We want to know the biaxial strain in the (100) plane for which the density of Fe3Ni8Pt (Pmmm) comes to 10.49 g/cm³ within 0.02 g/cm³. Calculations with EAM, carried out in LAMMPS, will tell us. The calculations in this exercise can only be run at the following settings: -3, -1.5, 0, +1.5 and +3 %.

A first run at 0 % gives a value of 10.25 g/cm³. Our current result is too low, and we know that stretching a crystal usually lowers its density. This tells us which side of the range to search, and the next run, with -1.5 %, gives 10.36 g/cm³. A straight line through the last two runs reaches the target at about -3.3 %. The nearest available setting is -3 %, and it gives 10.48 g/cm³. This meets the target of 10.49 g/cm³ within the tolerance, and the search is complete.